Among 10 crystals of space group Pm-3, one with a density of 15.522 g/cm³ (tolerance 0.300 g/cm³) is sought. Each candidate is calculated in turn at the PET-OMat-S level in UPET.

The mean atomic mass of each candidate is already known and is listed below.

| candidate | mean atomic mass (u) |
|---|---|
| CoIrMo6 | 103.4 |
| Nb6AlIr | 97.1 |
| Ta6SnPb | 176.5 |
| Nb6InSn | 98.9 |
| PtIrMo6 | 120.4 |
| Ta6ZnNi | 151.2 |
| Nb6AlSn | 87.9 |
| Nb6GaSn | 93.2 |
| Nb6BiSb | 111.0 |
| CoNiMo6 | 86.7 |

The selection uses a trend from earlier results for crystals of space group Pm-3: where the mean atomic mass is higher, the density is mostly higher.

The search starts with Nb6BiSb, which gives 9.592 g/cm³. Since the value is below the target, Ta6SnPb is chosen next for its higher mean atomic mass of 176.5 u. It yields 15.354 g/cm³. This is the required crystal. The search is complete after two runs.